### Solution: choosing the biaxial strain in the (100) plane that gives NaLiAl2O4 (Pc) its wanted mean nearest-neighbour distance

Problem: at which biaxial strain in the (100) plane does the mean nearest-neighbour distance of NaLiAl2O4 (Pc) reach 1.8683 Å, within 0.0007 Å? Calculations with MACE-MPA-0 in MACE answer this. Only the following settings are available: -2, -1, 0, +1 and +2 %.

At +1 %, the first run gives 1.8713 Å. Known from physics: stretching a crystal usually moves its atoms apart. With the current value too high, the search moves to -1 % and obtains 1.8662 Å.

From the last two runs, a linear estimate gives about -0.2 %. Of the settings available, 0 % is nearest: 1.8696 Å. Neither -1 % nor 0 % gives a result within the tolerance, although the target of 1.8683 Å lies between them and no setting exists in between. The nearer one is 0 %, which gives 1.8696 Å. Interpolating linearly, the target would be reached at about -0.4 %.